Using MACE-MPA-0+D3(BJ) in MACE 0.3.16, we calculated the formation energy for one candidate at a time in order to find which of 11 crystals that contain zirconium reaches -3.35 eV/atom within 0.08 eV/atom.

Values of volume per atom for each candidate, taken from earlier calculations, are listed below.

| candidate | structure | volume per atom (Å³) |
|---|---|---|
| Zr2TiSnO8 | I-42m | 11.20 |
| ZrHf2S6 | P-3m1 | 21.75 |
| Zr2HfTiO8 | P-4m2 | 11.05 |
| ZrHf2TiO8 | I-42m | 11.02 |
| PbZrO3 | Pnma | 14.35 |
| Sr2ZrHfO6 | Fm-3m | 14.26 |
| Sr2ZrSnO6 | I4/m | 13.77 |
| Zr3HfSe8 | C2/c | 23.09 |
| ZrTiO4 | I-4m2 | 13.19 |
| BaSrZr2O6 | Cmcm | 14.66 |
| ZrTiS4 | P2_1/m | 18.53 |

For crystals that contain zirconium, previous calculations indicate that those with a larger volume per atom mostly also have a higher formation energy, and the next candidate was chosen on this basis.

The first candidate, Zr3HfSe8, gave a formation energy of -1.20 eV/atom.

Since the value was too high, ZrTiO4 was calculated next, its volume per atom of 13.19 Å³ being smaller. The result was -3.34 eV/atom.

This crystal thus satisfies the target of -3.35 eV/atom and concludes the search.